# Finding a crystal with a given elastic constant C44 among crystals of the CsCl type that contain gold

The aim was to find, among 9 crystals of the CsCl type that contain gold, a crystal with an elastic constant C44 of 36.6 GPa within 2.0 GPa. Calculations used PBEsol in VASP, one candidate after another. For each candidate, the formation energy is known from earlier calculations, as shown in the following table.

| candidate | formation energy (eV/atom) |
|---|---|
| LaAu | -0.7378 |
| YAu | -0.8655 |
| MnAu | 0.0757 |
| AuPd | -0.0592 |
| MgAu | -0.6064 |
| BeAu | -0.1784 |
| LiAu | -0.4994 |
| ZnAu | -0.2190 |
| CuAu | -0.0536 |

We guided the choice by a trend seen in earlier results for crystals of the CsCl type that contain gold. Those with a higher formation energy mostly show a higher elastic constant C44.

BeAu was calculated first. It gives 67.0 GPa.

The value is too high. The next candidate, MgAu, has a lower formation energy of -0.6064 eV/atom and gives 58.6 GPa.

The result exceeds the target. YAu, with its lower formation energy of -0.8655 eV/atom, gives 37.6 GPa.

This is the crystal that was sought.